For CoNi3Si8 (Pmmm), the lattice parameter b should come to 5.27 Å, within 0.01 Å, and the task is to find the pressure that does this. Calculations are made with PET-OMat-S in UPET. The setup allows runs at 0, 5, 10 and 15 GPa, with no settings in between or beyond these.

The run at 0 GPa comes out at 5.41 Å.
The value so far is too high. Since pressure usually shortens the lattice parameters, the next run moves to 5 GPa, which gives 5.35 Å.
A straight line through the last two runs reaches the target at about 11.7 GPa. The nearest available setting is 10 GPa, which gives 5.31 Å.
The straight line through the two latest points crosses the target at roughly 15.0 GPa. At 15 GPa, the nearest setting, the value is 5.27 Å.
The result is within the tolerance, so no further runs are needed. The search took four runs in total.